Here we have 14 crystals of space group R3m, and we look for one with a maximum lasting d-shell moment of 2.13 μB, within 0.04 μB. The maximum lasting d-shell moment is calculated for one candidate at a time with PBEsol+DMFT in w2dynamics. Before these calculations, the crystal structures had been relaxed with a different method, r2SCAN. The DMFT results are for the paramagnetic state at 600 K.

From earlier calculations we already know the maximum instantaneous d-shell moment of each candidate. Here they are:

\begin{tabular}{lr}
\hline
candidate & max. instantaneous moment of a d shell (μB) \\
\hline
Zr2Ti2CN3 & 1.4 \\
VSiC2 & 1.7 \\
NbSiC2 & 1.6 \\
TaNbCN & 1.6 \\
Ti2MnCoSb2 & 2.6 \\
GaInCuO4 & 1.0 \\
Nb2GaC & 1.7 \\
Co3Ni3Ir & 1.7 \\
TiWSiC & 1.6 \\
BaZn2Ni & 0.9 \\
TaMoCN & 1.7 \\
CoNi3Cu4 & 1.6 \\
TiTaCN & 1.5 \\
TiVCN & 1.8 \\
\hline
\end{tabular}

Earlier results for crystals of space group R3m show that those with a larger maximum instantaneous d-shell moment mostly have a larger maximum lasting d-shell moment. We use this to guide our choice.

First we calculate Zr2Ti2CN3 and get a maximum lasting d-shell moment of 0.11 μB. That is too low, so next we try a crystal with a larger maximum instantaneous d-shell moment: Ti2MnCoSb2, whose maximum instantaneous d-shell moment is 2.6 μB. It gives 2.12 μB. This is the one we were after, with the target of 2.13 μB met, and the search ends after two runs.